Using the unnamed code and PBE, the density is calculated for candidates from a set of 13 crystals that contain nitrogen, one at a time, until a value within 0.2 g/cm³ of 5.3 g/cm³ is found. Each candidate is listed with its mean atomic mass, which does not need to be calculated.

| candidate | structure | mean atomic mass (u) |
|---|---|---|
| YAl2N3 | Cmc2_1 | 30.8 |
| TaAl2N3 | P6/mmm | 46.2 |
| LaLu2N3 | P6/mmm | 88.5 |
| Al3BN2 | P3m1 | 20.0 |
| Zn2GeN3 | P-3m1 | 40.9 |
| Ca2Sn2N | P4/mmm | 66.3 |
| Ti4N3O | Pm-3m | 31.2 |
| Zr2BiN2 | P4/mmm | 83.9 |
| Si2N | antifluorite | 23.4 |
| Ti4NO3 | P-6m2 | 31.7 |
| Ca2Ti2N | P-3m1 | 38.0 |
| Al3BN2 | I-4m2 | 20.0 |
| Zr2MnN2 | R-3m | 53.1 |

The choice is guided by earlier results for crystals that contain nitrogen: in these, the density is mostly higher where the mean atomic mass is higher.

The search begins with Zr2MnN2, which gives 6.0 g/cm³. Above target. Selecting a lower mean atomic mass: TaAl2N3, mean atomic mass 46.2 u, result 7.7 g/cm³. TaAl2N3 moves the result in the wrong direction. The rule based on mean atomic mass does not hold in this case, and the search is continued. Since the value exceeds the target, the search moves to a lower mean atomic mass. Al3BN2 (P3m1), at 20.0 u, gives 2.8 g/cm³. Assuming a linear relation between the last two points gives 33.4 u. The remaining candidate closest to this in mean atomic mass is Ti4NO3 (31.7 u). Its value is 5.4 g/cm³. The result agrees with the target of 5.3 g/cm³ within the tolerance. This crystal is therefore the one sought, found after four runs.